We search for the biaxial strain in the (0001) plane that brings the volume per atom of InSb (wurtzite) to 36.1 Å³ ± 0.1 Å³, using r2SCAN in VASP 6.6.1. Runs are restricted to -2, -1, 0, +1 and +2 %, with no intermediate settings possible.

We start at 0 % and obtain 35.2 Å³. Because stretching a crystal usually gives it more volume, a value that is too low points to +1 % as the next setting. That run gives 35.8 Å³.

The last step went the right way but not far enough. Going further, to +2 %, gives 36.3 Å³. No setting meets the target. Adjacent settings +1 % and +2 % give results on either side of 36.1 Å³, neither within the tolerance. With 36.3 Å³, +2 % is the closer of the two. A linear estimate between them places the target at about +1.6 %.